**Finding the strain along [001] under uniaxial stress that gives NbAl3 (I4/mmm) the wanted mean nearest-neighbour distance**

Our question is this: which strain along [001] under uniaxial stress brings the mean nearest-neighbour distance of NbAl3 (I4/mmm) to 2.6919 Å, to within 0.0006 Å? To find out, we run calculations with PBEsol in VASP 6.6.1. The available settings are 0, +1.2, +2.4 and +3.6 %, and runs can only be done at these values.

The first run, at 0 %, gives 2.7034 Å.
Here is what we know so far: the first run used the end of the range, and its value is too high. The remaining settings all lie on one side of it. Trying +1.2 % next, we get 2.6991 Å.
A linear estimate based on the last two runs points to about +3.2 %. At +3.6 %, the nearest available setting, the result is 2.6920 Å.
That is close enough to the target of 2.6919 Å, so the search stops here after three runs.

Below you will find all of the runs above, listed in the order in which they were done.

```
strain (%),mean nearest-neighbour distance (Å)
0,2.7034
1.2,2.6991
3.6,2.6920
```